# Tuning the electronic permittivity of NbCu3S4 (P-43m) by share of S replaced by Se

Which share of S replaced by Se gives NbCu3S4 (P-43m) an electronic permittivity of 7.012, within 0.050? Runs with PBE in VASP settle it. The search is limited to 0, 25, 50, 75 and 100 %, as runs at other settings are not possible.

At 25 % the result is 6.528.

Too low. One point gives no direction, so the next run is at 75 %, with 7.007.

Close enough to the target. Search finished after two runs.